Tuning the mean nearest-neighbour distance of SiC (R3m) by strain along [0001] under uniaxial stress

We ask at which strain along [0001] under uniaxial stress the mean nearest-neighbour distance of SiC (R3m) reaches 1.8913 Å, within 0.0005 Å, and answer with EDIP calculations in LAMMPS. Runs are available at -0.75, 0, +0.75 and +1.5 % and at no other setting.

We start at −0.75 % and obtain 1.8804 Å.
It is known that stretching a crystal usually moves its atoms apart. As the present result is too low, the search continues with +0.75 % and finds 1.8900 Å.
The last step goes the right way but not far enough, so we continue to +1.5 %. It gives 1.8912 Å.
This falls inside the tolerance, and no further run is needed.